## Pressure as a handle on the lattice parameter a of CeNiSn (P6_3/mmc)

Let's find, for CeNiSn (P6_3/mmc), the pressure at which the lattice parameter a is 4.4494 Å, allowing 0.0006 Å either way. The calculations are done with r2SCAN in VASP 6.6.1. Before guessing, remember that the setting can only be 0, 0.5, 1 and 1.5 GPa, because those are the runs we are able to do.

First we try 1 GPa, which gives 4.4416 Å. With the value too low, and given that pressure usually shortens the lattice parameters, the next setting to try is 0 GPa. It gives 4.4495 Å. That is within the tolerance, so we stop. If we interpolate between the runs, we'd hit exactly 4.4494 Å at roughly 0.013 GPa.